The formation energy of SnPb3S4 (Cmmm) should come to −0.5246 eV/atom, within 0.0200 eV/atom. I search over the share of Pb replaced by Hg, with PBEsol in the unnamed code. Runs are possible at 0, 33.3, 66.7 and 100 % only.

I start at 33.3 %. It gives −0.3989 eV/atom. Above the target. To find the direction, I add a run at 0 %. It gives −0.5363 eV/atom. This result is within the tolerance, so no further runs are needed.